Which strain along [001] under uniaxial stress brings the volume per atom of Zn4CdTe5 (I-4m2) to 28.280 Å³, give or take 0.007 Å³? Runs with LDA in VASP settle it. The available runs cover -0.5, 0, +0.5 and +1 % and nothing in between.

The first run, at -0.5 %, gives 28.193 Å³. So far the result is too low, and stretching a crystal usually gives it more volume. That points the search toward 0 %, where the value becomes 28.227 Å³. Drawing a straight line through the last two points puts the target near +0.78 %. The closest setting we can use is +1 %, and it yields 28.299 Å³. Since the target falls between the values at 0 % and +1 %, we try +0.5 %, which sits between them, and get 28.264 Å³. None of the settings works. The target of 28.280 Å³ lies between the values from +0.5 % and +1 %, adjacent settings that both fall outside the tolerance. Of these, +0.5 % is closer, with 28.264 Å³. Interpolating linearly, the target corresponds to about +0.73 %.